### Search over biaxial strain in its plane for a target film height of TiSn2Se6 (single layer)

The aim is a film height of 3.13 Å for TiSn2Se6 (single layer), within 0.01 Å, and the biaxial strain in its plane needed for it is determined by calculation (PET-OMat-S, UPET 0.3.1). For this question, results can be obtained at 0, +1, +2 and +4 % only.

A first run was made at 0 %, giving 3.21 Å.
As the value from the first run, made at the edge of the available settings, was too high, only settings on one side are left to be considered. The run with +2 % gives 3.17 Å.
According to a straight line through the last two points, the target lies at about +4.0 %. A run at the nearest setting, +4 %, yielded 3.12 Å.
The tolerance is met, so the search is ended here.